Identifying a crystal with a specified ionisation energy among films with (110) faces

The question is which of 11 films with (110) faces has an ionisation energy within 0.100 eV of 7.369 eV. HISS calculations in the unnamed plane-wave code are done for one candidate at a time. Before the calculations, the structures were relaxed using HSE06. For each candidate, the band gap is already known from earlier calculations and is shown in the table.

| candidate | crystal structure | film | band gap (eV) |
|---|---|---|---|
| La2SeNF(110) | C2/m | 15.1 Å | 3.4 |
| CdSn4Se5(110) | I4/m | 13.2 Å | 1.1 |
| Pb7Se2S5(110) | C2/m | 8.2 Å | 1.9 |
| ZrO2(110) | P2_1/c | 3.6 Å | 6.2 |
| Cd2SeS(110) | I-42d | 8.4 Å | 2.8 |
| SrGeF6(110) | Fm-3m | 8.9 Å | 7.9 |
| HfO2(110) | Pca2_1 | 7.2 Å | 5.9 |
| ZnCN2(110) | I-42d | 15.5 Å | 5.1 |
| Ba3ZnN2O(110) | P4/mmm | 5.7 Å | 1.6 |
| Ti3Pb2O8(110) | C2/m | 10.6 Å | 4.4 |
| In2GeTe(110) | I-42d | 6.8 Å | 1.0 |

Earlier results for films with (110) faces show that those with a larger band gap mostly have a higher ionisation energy. This was used to guide the choice.

1. Ba3ZnN2O(110) is calculated first. Its ionisation energy is 2.797 eV.
2. Too low a value calls for a larger band gap. The next candidate, ZrO2(110) with 6.2 eV, gives 8.120 eV.
3. From the last two results, a linear estimate gives roughly 5.6 eV for the band gap. The candidate left that comes nearest is HfO2(110) (5.9 eV). It gives 7.348 eV.

This crystal is therefore the one that was looked for.